Using PBEsol in CP2K, we search 12 films that contain gallium for one with an ionisation energy of 5.138 eV, allowing a deviation of 0.060 eV. Candidates are calculated one at a time.

Earlier calculations give the band gap for every candidate, as shown in the following table.

| candidate | crystal structure | film | band gap (eV) |
|---|---|---|---|
| AlGa2Sb3(110) | C222_1 | 17.4 Å | 0.6 |
| Sc4Al2Ga3N9(10-10) | – | 8 Å, Al at the surface | 0.6 |
| Ga5Sb2As3(110) | – | 10 Å, Sb at the surface | 0.2 |
| Al2GaIn2P5(11-20) | R3m | 4.0 Å | 2.0 |
| Al2GaAs2P(11-20) | P3m1 | 4.0 Å | 1.8 |
| Ga5InN6(10-10) | P31m | 4.9 Å | 1.2 |
| Ga2Se3(0001) | P6_122 | 12.8 Å | 1.0 |
| NaGaTe2(101) | I4/mcm | 7.8 Å | 1.1 |
| Ga5SbAs4(010) | Cm | 4.1 Å | 1.3 |
| Ga2In2SbAs3(010) | Cm | 4.2 Å | 1.3 |
| Y2Sc4Ga3N9(10-10) | – | 8 Å, Y at the surface | 0.9 |
| GaIn2SbAs2(11-20) | P3m1 | 4.3 Å | 1.3 |

Earlier results for films that contain gallium show that those with a larger band gap mostly have a higher ionisation energy. We use this to guide the choice of the next candidate.

We begin with Y2Sc4Ga3N9(10-10). Its ionisation energy comes out as 4.370 eV.

The value lies below the target. We therefore choose a crystal with a larger band gap, namely Al2GaAs2P(11-20) (1.8 eV), which gives 5.541 eV.

The value lies above the target. We therefore choose a crystal with a smaller band gap, namely Ga5SbAs4(010) (1.3 eV), which gives 5.102 eV.

The search ends here, as this crystal matches what we were looking for.